## The minimum direct gap of crystals of two elements and the closest match to a target

Which of 10 crystals of two elements has a minimum direct gap of 1.436 eV, within 0.080 eV? The minimum direct gap is calculated with WC in GPAW, one candidate at a time. Before these calculations, the structures had been relaxed with PBE+D3(BJ). The mean atomic mass of each candidate is already known:

```
candidate  structure  mean atomic mass (u)
MoS2             R3m                    53
HfS2       CdI2 type                    81
GeF4          I4/mmm                    30
PbF4          I4/mmm                    57
HfSe2      CdI2 type                   112
SnF4          I4/mmm                    39
MoSe2       P6_3/mmc                    85
AuBr        I4_1/amd                   138
CdCl2           R-3m                    61
TiF4          I4/mmm                    25
```

Earlier results for crystals of two elements show that those with a higher mean atomic mass mostly have a smaller minimum direct gap. This guides the choice among the candidates.

The calculation for HfS2 comes first and yields 1.706 eV.

To lower the result, a crystal with a higher mean atomic mass is taken: MoSe2 (85 u). Its result is 1.441 eV.

Its result meets the target of 1.436 eV within the tolerance, and the search among the crystals ends.